Out of 10 crystals that contain caesium, the search looks for one with a band gap of 4.08 eV ± 0.10 eV. Each candidate is calculated in turn with TPSS in VASP. Structural relaxation was carried out separately, with PBE, before the properties were computed.

The mean atomic mass, known for all candidates, is given in the table below.

```
candidate             mean atomic mass (u)
Cs2SnPbI6 (P4/mmm)                   135.3
Cs2SnPbICl5 (Pmmm)                    89.6
Cs2NaLiSiO4 (P1)                      43.1
CsP4F13 (I-4)                         28.0
CsRbSnBr2Cl4 (I-4m2)                  71.0
Cs5ICl4 (P4/mmm)                      93.3
CsRbSnBr4Cl2 (I-4m2)                  80.8
CsRbSnBrCl5 (Imm2)                    66.0
CsLuTeSe (Pmm2)                      128.6
Cs2SnPbI5Cl (Pmmm)                   126.2
```

In earlier results for crystals that contain caesium, the band gap was mostly smaller when the mean atomic mass was higher. This tendency is used to select among the candidates. The search starts with CsRbSnBr4Cl2, which gives 1.77 eV. This result is too low. A crystal with a lower mean atomic mass is therefore next. This is Cs2NaLiSiO4, with a mean atomic mass of 43.1 u. It gives 3.54 eV. A straight line through the last two results puts the target at a mean atomic mass of about 31.6 u. Of the remaining candidates, CsP4F13 comes nearest (28.0 u) and gives 4.93 eV. After three runs, the search is complete and has not found the wanted crystal. The interval from 28.0 u to 43.1 u is where its mean atomic mass is expected to lie, judging by the results so far and the search rule, yet no remaining candidate falls inside it. The value closest to the aim of 4.08 eV was 3.54 eV, obtained for Cs2NaLiSiO4.